We look for a crystal with a density of states near the Fermi level of 0.72 states/eV per atom within 0.02 states/eV per atom among 10 films that contain thorium. Each candidate gets its own PBEsol calculation in the unnamed code. Earlier calculations give the mean nearest-neighbour distance of each candidate, as the following table lists.

```
candidate         crystal structure                     film  mean nearest-neighbour distance (Å)
ThPb(11-20)                    R-3m                    7.0 Å                                3.287
Th2CoN3(100)                   Immm                    3.5 Å                                2.038
ThSb(001)                 rock salt                   12.6 Å                                3.120
ThCu2Si2(100)                P4/nmm                    8.2 Å                                2.490
Th3Ge2(101)                  P4/mbm                    5.5 Å                                2.847
Th5In2Pb3(11-20)                  –   9 Å, In at the surface                                3.279
Th2ZnCu3(10-11)                   –  10 Å, Zn at the surface                                2.641
ThInNi(10-10)                 P-62m                   12.5 Å                                2.749
Th2AlCu3(10-11)                   –  10 Å, Al at the surface                                2.642
ThAg2SnP2O2(100)                  –   8 Å, Sn at the surface                                2.318
```

For films that contain thorium, earlier results link a larger mean nearest-neighbour distance mostly to a higher density of states near the Fermi level. We pick candidates with this in mind.

ThCu2Si2(100) comes first. Its density of states near the Fermi level is 0.49 states/eV per atom.

The result falls short of the target. Next comes ThInNi(10-10), whose mean nearest-neighbour distance is larger at 2.749 Å, and it yields 0.73 states/eV per atom.

This meets the target 0.72 states/eV per atom, so this crystal is the one we look for. The search ends after two runs.